Which of 13 crystals of space group C2/m has a band gap of 0.342 eV, to within 0.070 eV? I answer it with WC in SIESTA, one candidate after another. I relaxed the crystal structures beforehand with PBE, a different method from the one behind these values. The mean atomic mass is known for all candidates, as listed below.

| candidate | mean atomic mass (u) |
|---|---|
| HfTi3O8 | 37.5 |
| ZrHfGe2O8 | 45.2 |
| Sr2InSbN4 | 58.5 |
| TaReSi4 | 79.9 |
| Hf5C5O2 | 82.0 |
| AlIn3N4 | 53.4 |
| In2O3 | 55.5 |
| ZrHfSi2O8 | 37.8 |
| Y2Sc3N5 | 38.3 |
| ZrRuPb2O6 | 70.3 |
| ZrHfSn2O8 | 52.9 |
| Hf5As5O2 | 108.3 |
| Zr2N2O | 45.3 |

For crystals of space group C2/m, earlier results show the band gap mostly falling as the mean atomic mass rises. I use this to pick the next candidate. My first calculation is for ZrHfGe2O8 and gives 1.137 eV. The value is too high. Next is ZrRuPb2O6, with a higher mean atomic mass of 70.3 u, and it gives 0.000 eV. The linear estimate from the last two results points to a mean atomic mass of about 62.8 u. Sr2InSbN4 is nearest among those left, with 58.5 u, and comes out at 0.345 eV. This meets the target 0.342 eV within the tolerance, and the search ends with this crystal.